To find, among 13 films with (100) faces, the one with an ionisation energy of 5.66 eV, within 0.10 eV, I calculated the candidates one by one using PBE in the unnamed plane-wave code. For each candidate, the mean nearest-neighbour distance is known from earlier calculations. Here they are:

\begin{tabular}{lrrr}
\hline
candidate & crystal structure & film & mean nearest-neighbour distance (Å) \\
\hline
Au4N3F3(100) & C2 & 13.4 Å & 2.0042 \\
GaAlAs2(100) & Pmn2\_1 & 8.1 Å & 2.4608 \\
SrCaTi2O6(100) & I-42m & 5.5 Å & 1.9605 \\
GdScO3(100) & Pnma & 11.5 Å & 2.1021 \\
Sr2HfRuO6(100) & I4/m & 8.5 Å & 2.0745 \\
Al4GaP5(100) & Imm2 & 7.8 Å & 2.3482 \\
SrTiO3(100) & I4/mcm & 5.6 Å & 1.9729 \\
SiO2(100) & rutile & 12.7 Å & 1.7532 \\
YScInN3(100) & Imm2 & 10.0 Å & 2.1714 \\
SnSiO4(100) & I-4 & 13.1 Å & 1.6975 \\
Ga6Sb2AsP3(100) & C2 & 18.4 Å & 2.4466 \\
Ta2O5(100) & Cmmm & 5.8 Å & 1.9248 \\
SnO2(100) & rutile & 12.1 Å & 2.0621 \\
\hline
\end{tabular}

For films with (100) faces, earlier results show the mean nearest-neighbour distance and ionisation energy mostly move in opposite directions: where the mean nearest-neighbour distance is larger, the ionisation energy is mostly lower. That guided the choice.

1. To begin with I took YScInN3(100), which gave 3.78 eV.
2. To bring the value up, the next candidate needed a smaller mean nearest-neighbour distance, so I took Ta2O5(100) (1.9248 Å), which gave 6.07 eV.
3. From a straight line through the last two results I estimated a mean nearest-neighbour distance of about 1.9690 Å, and SrTiO3(100), at 1.9729 Å, was the closest one still untried. Its result was 5.44 eV.
4. A straight line through the last two results puts the target at a mean nearest-neighbour distance of about 1.9561 Å. Of the crystals left, SrCaTi2O6(100) comes nearest, at 1.9605 Å, and it gave 5.58 eV.

This time the result was 5.58 eV for SrCaTi2O6(100), close enough to 5.66 eV, and four runs had been enough.